This search finds the strain along [001] under uniaxial stress that gives CaWO4 (I4_1/a) a volume per atom of 12.652 Å³, within 0.020 Å³. Each run is a PBEsol calculation in SIESTA 5.4.2. No setting other than -3, -1.5, 0, +1.5 and +3 % can be run.

The first run, at 0 %, gives 12.884 Å³. The current value is too high, and stretching a crystal usually gives it more volume. This points to −3 % as the next setting. It gives 12.664 Å³. That result meets the target of 12.652 Å³ within the tolerance. The search stops after two runs.